Screening crystals that contain zinc for a target minimum direct gap

I have 14 crystals that contain zinc to choose from, and I want one with a minimum direct gap of 2.0 eV within 0.1 eV. I compute the minimum direct gap for one candidate at a time, with r2SCAN+D4 in VASP. All structures were relaxed beforehand with PBE, and I kept them fixed for the calculations reported here.

The following table lists the known mean atomic mass for each candidate.

| candidate | mean atomic mass (u) |
|---|---|
| Zn7Se5S2 (R3m) | 65 |
| Zn4Hg4SeS7 (P3m1) | 85 |
| MgZnO2 (R-3m) | 30 |
| MgZn3O4 (Amm2) | 36 |
| Mg3Zn5O8 (Pm) | 33 |
| ZnHgC2O6 (R-3) | 39 |
| Zn4HgTeSe4 (Imm2) | 91 |
| Zn5Te2SeS2 (I-4m2) | 73 |
| Ca2ZnCdO4 (P4/mmm) | 40 |
| MgZnCd2O4 (P3m1) | 47 |
| MgZn4SeS4 (R3m) | 49 |
| MgZn6O7 (Imm2) | 38 |
| MgZnO2 (Cm) | 30 |
| MgZnO2 (P3m1) | 30 |

Earlier results for crystals that contain zinc indicate that the minimum direct gap tends to be smaller when the mean atomic mass is higher, so I chose candidates with this in mind.

1. The first candidate is MgZnO2 (P3m1), with a minimum direct gap of 2.2 eV.
2. Since the result is too high, I moved to MgZn3O4, whose mean atomic mass is higher at 36 u. The result is 1.7 eV.
3. Drawing a straight line through the two latest results suggests a mean atomic mass of roughly 32 u. The closest remaining crystal is Mg3Zn5O8, at 33 u, which yields 2.0 eV.

This is the crystal I was looking for, so the search ends after three runs.